The aim of this search is the thickness of a film with (11-20) faces that brings the electron affinity of AlH3 (R-3c) to 4.2 eV within 0.1 eV. All runs use AM05 in SIESTA. For the structures I used geometries previously relaxed with PBE. My runs are restricted to 4.5, 6.7, 9 and 11.2 Å.

I started at 11.2 Å, which gives 4.9 eV. Since the first value, taken at one end of the available settings, was too high, the remaining candidates all lie on a single side. Next comes 6.7 Å, and it gives 4.2 eV. That is close enough to the target of 4.2 eV, and the search ends here.